The question was which strain along [010] under uniaxial stress brings the volume per atom of Si4Ge4Sn3Pb (Cm) to 26.633 Å³, give or take 0.010 Å³. I answered it with GFN1-xTB runs in tblite. Keep in mind that the settings are limited to -1, -0.5, 0, +0.5 and +1 %.

First I tried +0.5 %. The result was 26.579 Å³. The value so far is too low. We know that stretching a crystal usually gives it more volume. So I tried +1 % next. It gives 26.627 Å³. This lies within the tolerance of the target. The search took two runs.